This search covers 12 crystals that contain indium. The goal is a formation energy of -0.59 eV/atom within 0.07 eV/atom, and candidates are calculated one after another using r2SCAN in VASP. The mean atomic mass is already known for every candidate and is listed below.

| candidate | structure | mean atomic mass (u) |
|---|---|---|
| YAl2InAs4 | P4/mmm | 69.7 |
| AlInBSb3 | Cm | 86.3 |
| In4Se3 | R-3m | 99.5 |
| Zn2Al3InO8 | Cm | 32.5 |
| Ga2In3As5 | C2 | 85.9 |
| Al3InAs4 | I-42m | 61.9 |
| Al3Ga2In2As7 | I-4m2 | 69.6 |
| VIn3O6 | R3 | 49.1 |
| In8Sb3As2P3 | Pm | 95.4 |
| ScGaIn4N6 | P3 | 54.8 |
| Sc3Al3GaIn4BN12 | P3 | 38.5 |
| Y3Sc2InN6 | P3m1 | 46.3 |

Among crystals that contain indium, a higher mean atomic mass has mostly gone with a higher formation energy in earlier results, and this guides which candidate to try next. The first candidate is YAl2InAs4, and its formation energy comes out at -0.50 eV/atom. Since the value is too high, the next choice is Al3Ga2In2As7, whose mean atomic mass of 69.6 u is lower. It yields -0.50 eV/atom. To bring the value down toward the target, we try a lower mean atomic mass. Al3InAs4, at 61.9 u, gives -0.57 eV/atom. That meets the requirement, and this crystal is the one the search was after. The search took three runs.